This search covers 11 crystals of space group P3m1 and targets a maximum atomic spin moment of 1.694 μB within 0.100 μB. The maximum atomic spin moment is calculated for each candidate in turn, with LDA in Quantum ESPRESSO 7.5. We used structures previously relaxed at the PBE level.

The table below lists the density of states near the Fermi level for every candidate, taken from earlier calculations.

\begin{tabular}{lr}
\hline
candidate & DOS within 0.2 eV of the Fermi level (states/eV per atom) \\
\hline
YTiO3 & 0.547 \\
FeCoPd & 1.245 \\
ZrTiNbO6 & 0.525 \\
TaCrN2 & 0.549 \\
GaCuO2 & 0.448 \\
NaNiCuS2 & 0.923 \\
AlFeAsN & 0.887 \\
CoNiCu & 1.125 \\
CoNiCu2 & 0.949 \\
NiCuRh & 1.269 \\
NaCoCuS2 & 0.814 \\
\hline
\end{tabular}

Among crystals of space group P3m1, a higher density of states near the Fermi level has mostly gone with a larger maximum atomic spin moment in earlier results. We use this to pick candidates. We start with FeCoPd, which gives 2.743 μB. The value is above the target. The next candidate should have a lower density of states near the Fermi level. CoNiCu2 has 0.949 states/eV per atom, and it gives 1.695 μB. This is the crystal we were after, which completes the search.